The defect formation energy of aluminium vacancies in crystals that contain arsenic and the selection of a candidate

Calculations with MACE-MPA-0 in MACE were made one candidate at a time to find which of 10 aluminium vacancies in crystals that contain arsenic had a defect formation energy of 2.22 eV, with a tolerance of 0.06 eV. The table below lists the outward shift of the neighbours of the candidates, taken from earlier calculations.

| candidate | crystal structure | defect | mean outward shift of neighbours (Å) |
|---|---|---|---|
| Al2Ga6AsP7 | P3m1 | Al vacancy (next to 4 P), cell of 47 atoms | -0.105 |
| Al2Ga2InAs5 | R3m | Al vacancy (site 1 of 2), cell of 29 atoms | -0.191 |
| Al3Ga2InAs2P4 | P1 | Al vacancy (site 3 of 3), cell of 35 atoms | -0.145 |
| Al2BiAs | P3m1 | Al vacancy (next to 1 As and 3 Bi), cell of 35 atoms | -0.298 |
| Al5GaSb4As2 | C2 | Al vacancy (site 5 of 5), cell of 35 atoms | -0.207 |
| Al3GaSbAs2P | Pm | Al vacancy (next to 3 As and 1 Sb), cell of 31 atoms | -0.319 |
| Al5GaAs6 | Pmm2 | Al vacancy (site 1 of 3), cell of 23 atoms | 0.221 |
| AlIn2AsP2 | P-3m1 | Al vacancy, cell of 23 atoms | 0.128 |
| Al2SbAs | Cm | Al vacancy (site 5 of 6), cell of 23 atoms | -0.265 |
| AlIn3AsP3 | R3m | Al vacancy, cell of 31 atoms | -0.115 |

Earlier results for aluminium vacancies in crystals that contain arsenic had shown that those with a larger outward shift of the neighbours mostly had a higher defect formation energy, and this guided the choice. The first candidate was the Al vacancy in AlIn3AsP3, whose defect formation energy came out at 3.32 eV. As the value was above the target, the Al vacancy in Al3GaSbAs2P was calculated next, having a smaller outward shift of the neighbours, -0.319 Å. It gave 2.23 eV. This result met the target of 2.22 eV within the tolerance, so the crystal sought had been identified after two runs.